### Looking through crystals of the CdI2 type for a given volume per atom

We look for a volume per atom of 20.6 Å³, to within 0.5 Å³, among 13 crystals of the CdI2 type, calculating the candidates one by one with PBE in VASP 6.6.1.

For every candidate we already know the mean atomic mass, given in the following table.

```
candidate,mean atomic mass (u)
Al2Ni,37.6
TlRh2,136.7
Li2Cu,25.8
PbF2,81.7
Dy2H,108.7
Li2Rh,38.9
Ir2Ru,161.8
Na2Pd,50.8
Bi2O,144.7
CsC2,52.3
Ti2O,37.2
HfPb2,197.6
La2Ir,156.7
```

Earlier results for crystals of the CdI2 type show that those with a higher mean atomic mass mostly have a larger volume per atom, and we use this to guide the choice.

Starting with La2Ir, we get 35.1 Å³.

The result is above the target, so we pick a crystal with a lower mean atomic mass. Li2Cu, at 25.8 u, gives 14.6 Å³.

From the last two results, a straight line reaches the target at a mean atomic mass of about 64.1 u. We take CsC2 (52.3 u), the nearest remaining candidate, and get 13.9 Å³.

The rule of thumb fails for CsC2, whose result lies further from the target. So the mean atomic mass is not all that counts. We continue. To bring the result up, we choose Dy2H, whose mean atomic mass is higher at 108.7 u. The calculation gives 21.2 Å³.

To bring the result down, we choose PbF2, whose mean atomic mass is lower at 81.7 u. The calculation gives 20.6 Å³.

This crystal meets the target of 20.6 Å³ within the tolerance, which ends the search after five runs.